# Locating the strain along [0001] under uniaxial stress that gives GaInCu2O4 (P-3m1) a chosen minimum direct gap

Calculations with LDA, run in PySCF, are used to find the strain along [0001] under uniaxial stress at which GaInCu2O4 (P-3m1) has a minimum direct gap of 0.906 eV to within 0.005 eV. Structures come from an earlier relaxation with PBEsol. No settings other than 0, +0.5, +1 and +1.5 % are available for calculation.

The search starts at 0 %, which gives 0.999 eV. The search began at one end of the range, where the value came out too high. Moving to the only side left, +0.5 % gives 0.968 eV.

A straight line through the last two runs reaches the target at about +1.50 %. The nearest available setting is +1.5 %, which gives 0.905 eV. The result is close enough to the target, and no further runs are needed.

Each run mentioned above appears in the following table, earliest first.

| strain (%) | minimum direct gap (eV) |
|---|---|
| 0 | 0.999 |
| 0.5 | 0.968 |
| 1.5 | 0.905 |